# Screening of sheets that contain phosphorus for a target ionisation energy

Target: an ionisation energy of 6.87 eV within 0.05 eV, among 12 sheets that contain phosphorus. Each candidate was calculated individually with HSE06 using VASP. Prior to these calculations, the crystal structures were relaxed with PBEsol. The table below lists the band gap of each candidate as known from earlier calculations.

| candidate | band gap (eV) |
|---|---|
| CdSnP2S6 | 2.586 |
| Al2PN | 1.844 |
| Sb2PICl2 | 1.538 |
| PbP | 1.127 |
| SiP | 2.532 |
| Al4PN3 | 2.614 |
| Si3As2P | 2.204 |
| Sr2SbPSe6 | 2.634 |
| CoPS4 | 2.165 |
| AlPS4 | 3.234 |
| AlP | 3.230 |
| Bi2PICl2 | 1.899 |

Earlier results for sheets that contain phosphorus show that those with a larger band gap mostly have a higher ionisation energy. This trend guided the choice of candidates.

The first candidate is Al4PN3, with an ionisation energy of 5.42 eV. To raise the result, a candidate with a larger band gap was selected: AlPS4, with 3.234 eV. It gives 6.90 eV. With this result within the tolerance, the search is complete. It required two runs.